**Biaxial strain in the (0001) plane as a control parameter for the mean nearest-neighbour distance of Bi2Te2Se (R-3m)**

Calculations with PBE+D3(BJ) in VASP are used to locate the biaxial strain in the (0001) plane at which Bi2Te2Se (R-3m) has a mean nearest-neighbour distance of 3.045 Å, within 0.002 Å. Calculations are available only at -3, -2, -1 and 0 %.

The initial run is made at 0 % and gives 3.058 Å. It is known that stretching a crystal usually moves its atoms apart. Given a result that is too high, the search continued with -1 %, which gave 3.050 Å. A straight line through the previous two results crosses the target at about -1.6 %. Taking the nearest available setting, -2 %, yields 3.042 Å. Between -2 % and -1 % no further setting is available, and neither of their results lies within the tolerance of the target value. The target, 3.045 Å, would be reached at about -1.6 % on a straight line between them. The closest result is that of -2 %, 3.042 Å.